For K (bcc), the pressure is varied until the Drude plasma energy is 4.814 eV within 0.030 eV. Each run is an AM05 calculation in Elk. Structures were relaxed beforehand with PBE. Possible settings: 0, 1, 2, 3 and 4 GPa only.

First run at 0 GPa gives 4.168 eV. Since the first run was at the end of the range and already came out too low, the search can move in one direction only. 1 GPa gives 4.455 eV. The last two runs give a linear estimate of about 2.3 GPa. Nearest available: 2 GPa, with 4.610 eV. By a straight line through the last two points, the target lies at about 3.3 GPa. The run at 3 GPa, the closest setting available, gives 4.716 eV. Drawing a straight line through the last two results puts the target near 3.9 GPa. Next run at 4 GPa, the nearest available, gives 4.794 eV. Target reached within the tolerance after five runs, so no further runs are needed.